Target: a lattice parameter a of 3.190 Å for Hf2NbVC4 (Pmmm), to within 0.001 Å. Variable: share of C replaced by N. Calculations: PET-OMat-S, UPET. Calculations are available only at 0, 6.25, 12.5 and 25 %.

At 25 %, the calculation yields 3.162 Å. Run 1 was placed at a boundary setting and returned a value below the target. All remaining candidates lie on one side of it. The next run, at 12.5 %, returned 3.175 Å. Right direction, insufficient step. Continuing to 0 % gives 3.190 Å. This meets the target within the tolerance. No further runs were made.